A target volume per atom for MgTe (wurtzite) and the pressure that yields it

The volume per atom of MgTe (wurtzite) depends on the pressure. We look for the pressure that gives 32.6 Å³, within 0.1 Å³. For this we run PBEsol calculations in VASP. The runs are limited to 0, 1, 2, 3 and 4 GPa.

We start at 4 GPa. The result is 30.5 Å³.
So far the result is too low. Since pressure lowers the volume per atom, we move to 3 GPa. The result is 31.1 Å³.
The step went in the right direction. It was not large enough. At 1 GPa we get 32.6 Å³.
The result agrees with 32.6 Å³ within the tolerance. The search ends after three runs.